A target elastic constant C11 among crystals that contain aluminium

One candidate at a time, the elastic constant C11 of 11 crystals that contain aluminium is calculated with SevenNet-l3i5 in SevenNet until one comes to 250 GPa within 9 GPa. Below is the formation energy of each candidate, taken from earlier calculations.

| candidate | structure | formation energy (eV/atom) |
|---|---|---|
| Mg3AlGaO6 | R3m | −2.464 |
| Al4NiCu | P4/mmm | −0.255 |
| Al7Co4Rh3 | P3m1 | −0.198 |
| Al2Cu3S6 | R3 | −0.563 |
| Zr10AlSi6Sn | P-31m | −0.675 |
| MgAl4CuO8 | F-43m | −2.625 |
| Al4Co2RhRu | I4/mmm | −0.772 |
| LaYAl2O6 | Fm-3m | −3.244 |
| Al2GaB3N6 | P3m1 | −0.777 |
| Sr3NbAlO7 | I4mm | −2.865 |
| LiAlFe4Se8 | F-43m | −0.395 |

Earlier results suggest that, within crystals that contain aluminium, the elastic constant C11 is mostly lower where the formation energy is higher. This informs the next choice.

1. The first candidate is Mg3AlGaO6, with an elastic constant C11 of 217 GPa.
2. That is too low. The next candidate has a lower formation energy: MgAl4CuO8 (−2.625 eV/atom), which gives 246 GPa.

The result for MgAl4CuO8, 246 GPa, meets the target of 250 GPa.